Search of lead-doped crystals for a wanted substitution energy

Calculations with PET-OMAD-S in UPET 0.3.1 were used to find, among 9 lead-doped crystals, one whose substitution energy is 1.45 eV, within 0.20 eV. One candidate was calculated at a time.

Listed below is the distance to the site's neighbours of each candidate, taken from earlier calculations.

\begin{tabular}{lrrr}
\hline
candidate & crystal structure & defect & mean distance to neighbours (Å) \\
\hline
AlGaIn2Sb4 & P3m1 & Pb-doped, −2.4\% biaxial strain in the (0001) plane, cell of 32 atoms & 2.877 \\
NaLiTa2O6 & R3 & Pb-doped, cell of 40 atoms & 2.543 \\
Hf2GaSb3 & P-4m2 & Pb-doped, cell of 24 atoms & 2.961 \\
Ag3Bi & Cu3Au type & Pb-doped, cell of 32 atoms & 3.017 \\
GaInN2 & P-4m2 & Pb-doped, −0.5\% biaxial strain in the (001) plane, cell of 32 atoms & 2.179 \\
GaInAsP & P-4m2 & Pb-doped, +1.5\% biaxial strain in the (001) plane, cell of 32 atoms & 2.686 \\
ScAlN2 & C2/m & Pb-doped, cell of 24 atoms & 2.310 \\
Ta3NbC4 & Cmmm & Pb-doped, cell of 32 atoms & 2.328 \\
NiSb2 & Pnnm & Pb-doped, cell of 24 atoms & 2.737 \\
\hline
\end{tabular}

Earlier results for lead-doped crystals show that those with a larger distance to the site's neighbours mostly have a lower substitution energy, and this was used to guide the choice of candidates.

The search was started with Pb-doped NaLiTa2O6, which gave 2.70 eV. To bring the result down, Pb-doped GaInAsP was taken next, as its distance to the site's neighbours of 2.686 Å is larger. It gave 1.37 eV. The target of 1.45 eV is met within the tolerance, so this crystal is the one that was sought.